Search over strain along [100] under uniaxial stress for a wanted band gap of ZnIn2O4 (Pnma)

This workflow looks for the strain along [100] under uniaxial stress that brings the band gap of ZnIn2O4 (Pnma) to 0.601 eV, allowing a deviation of 0.007 eV, and answers the question with PBEsol calculations in GPAW. Runs are possible only at the following settings: -2.4, -1.2, 0, +1.2 and +2.4 %.

Starting at -1.2 %, the workflow obtains 0.722 eV. The value lies above the target. Since one run alone does not reveal the direction, a second run is made at -2.4 %, which gives 0.750 eV. The previous step went in the wrong direction, so the workflow turns to +1.2 %, on the opposite side, where it obtains 0.651 eV. A linear estimate based on the last two runs gives about +3.0 %, and the run at the nearest available setting, +2.4 %, results in 0.606 eV. The run at +2.4 % gives 0.606 eV, which meets the target of 0.601 eV. In total, four runs were needed.